Among 9 crystals of space group P3m1 that contain carbon, find one with a density of states near the Fermi level of 0.228 states/eV per atom (tolerance 0.008 states/eV per atom). Calculations: PBEsol in CP2K, one candidate per run. Relaxation was done separately, with r2SCAN. For all candidates the mean atomic mass is known already:

| candidate | mean atomic mass (u) |
|---|---|
| MoSi3C4 | 28.53 |
| ZrNbWC3 | 67.33 |
| HfNbWC3 | 81.88 |
| TiNbWC3 | 60.11 |
| Nb4MoCN4 | 53.56 |
| Hf3Nb3C4 | 86.22 |
| HfW2CN2 | 97.70 |
| TaNbWC3 | 82.29 |
| HfMo2SiC4 | 55.81 |

Earlier results for crystals of space group P3m1 that contain carbon show that a higher mean atomic mass mostly goes with a higher density of states near the Fermi level, which guides the choice here.

1. I started with TiNbWC3. Its density of states near the Fermi level comes out as 0.369 states/eV per atom.
2. Since the value is too high, the next candidate is MoSi3C4, whose mean atomic mass is lower (28.53 u). Result: 0.168 states/eV per atom.
3. As the value fell short of the target, Nb4MoCN4, whose mean atomic mass is higher at 53.56 u, was calculated next and gave 0.231 states/eV per atom.

This crystal fits, so the search stops.